Question: at which pressure does the mean nearest-neighbour distance of Cr (bcc) reach 2.422 Å, within 0.001 Å? Calculations with PBEsol in GPAW 26.7.0 are used to find out. The available settings are 0, 3, 6 and 9 GPa, and no others can be run.

First run at 0 GPa: 2.439 Å. So far the value is too high. Known from physics: pressure usually brings the atoms closer together. Next run uses 6 GPa and gives 2.422 Å. Target reached, and the search ends after two runs.